I looked among 15 crystals of space group P-62m that contain phosphorus for a formation energy of −1.0706 eV/atom, within 0.1000 eV/atom. The formation energy was calculated for one candidate after another, with PET-MAD-S 1.6 in UPET 0.3.1. The table below lists the volume per atom of each candidate, taken from earlier calculations.

```
candidate	volume per atom (Å³)
Ca3Ag3As2P	20.88
SrBPF10	13.14
Ca3Ag3AsP2	20.39
CaBPF10	11.93
BaBPF10	14.82
Ca3Hg3AsP2	22.97
Ca3Ag3SbP2	21.61
TaP	17.98
NaSrP	25.28
CaHgP	22.45
Hf3P2S3	19.40
HfMoP	15.70
PbBPF10	13.60
CaAgP	19.95
NaScAg2P2	18.30
```

I relied on a trend seen in earlier results for crystals of space group P-62m that contain phosphorus: where the volume per atom is larger, the formation energy is mostly higher as well.

The first candidate is NaScAg2P2, and its formation energy comes out as −0.6471 eV/atom. The result lies above the target, so the next candidate was HfMoP, with a smaller volume per atom of 15.70 Å³. Its result is −1.0395 eV/atom. This is the crystal sought, with a value that matches −1.0706 eV/atom within the tolerance.